At which biaxial strain in the (001) plane does the density of YTaO4 (P2/c) reach 7.564 g/cm³, within 0.020 g/cm³? To answer this, calculations with PET-OMat-S in UPET are run at several settings. Runs can be made at -3.6, -2.4, -1.2 and 0 %, but not at values in between or beyond these.

The first run, at 0 %, gives 7.325 g/cm³. The result up to this point is too low. It is known that stretching a crystal usually lowers its density, so the setting has to be shifted accordingly, and with -2.4 % the calculation gives 7.563 g/cm³. That is within the tolerance around the target of 7.564 g/cm³, which brings the search to an end.